Matching a wanted maximum zone-centre phonon frequency without LO shift among crystals of space group P-4m2

The task is to find, among 10 crystals of space group P-4m2, one with a maximum zone-centre phonon frequency without LO shift of 507.38 cm⁻¹ within 7.00 cm⁻¹. The maximum zone-centre phonon frequency without LO shift is calculated with WC in SIESTA, candidate by candidate.

The bulk modulus of each candidate is known from earlier calculations:

| candidate | bulk modulus (GPa) |
|---|---|
| In4Sb3P | 47.21 |
| AlInSbP | 59.65 |
| LiAgSnSb2 | 47.75 |
| ZnCdO2 | 126.86 |
| HgCdSe2 | 53.88 |
| Ga3CuP2Se2 | 75.76 |
| TlCuTe2 | 43.92 |
| CuInS2 | 74.28 |
| Ga3CuP2Te2 | 67.41 |
| In2SbP | 52.05 |

For crystals of space group P-4m2, earlier results link a higher bulk modulus mostly to a higher maximum zone-centre phonon frequency without LO shift. The next candidate is chosen accordingly.

The first calculation, for LiAgSnSb2, gives 276.46 cm⁻¹. The value falls short, so we choose a higher bulk modulus. ZnCdO2, with 126.86 GPa, gives 509.92 cm⁻¹. The target of 507.38 cm⁻¹ is met, and the search ends with this crystal.